# Finding a target effective hole mass within crystals that contain aluminium

Goal: an effective hole mass of 0.280 mₑ, with a tolerance of 0.020 mₑ. Candidates: 12 crystals that contain aluminium. Method: PBEsol in VASP, one crystal per run. Earlier calculations give the band gap of each candidate:

\begin{tabular}{lrr}
\hline
candidate & structure & band gap (eV) \\
\hline
AlGa2InO6 & P-3m1 & 2.151 \\
Al3GaS6 & R-3 & 1.262 \\
AlGa3Ag4S8 & C2 & 1.150 \\
Al10GaInN12 & C2/m & 3.394 \\
Al3In2Sb5 & Imm2 & 0.580 \\
Al3GaGeSb2Te & Cm & 0.617 \\
YScAl4N6 & Pm & 1.191 \\
LaAlAu2O4 & C2/m & 1.228 \\
Al6Sb3As2P & Cm & 0.400 \\
Al2In3P5 & R3m & 1.142 \\
Al3CuAs2Se2 & P-4m2 & 0.927 \\
Y3Al2InN6 & Cm & 1.369 \\
\hline
\end{tabular}

The choice rests on earlier results for crystals that contain aluminium. There, the effective hole mass is mostly larger where the band gap is larger.

1. To begin, AlGa2InO6 was calculated. It gives 1.621 mₑ.
2. The last result is above the target, so the search moves to a smaller band gap. Al6Sb3As2P, with 0.400 eV, gives 0.205 mₑ.
3. Joining the last two results by a straight line points to a band gap of roughly 0.493 eV. Al3In2Sb5 lies nearest with 0.580 eV and yields 0.282 mₑ.

Done in three runs: this crystal is the one that was looked for.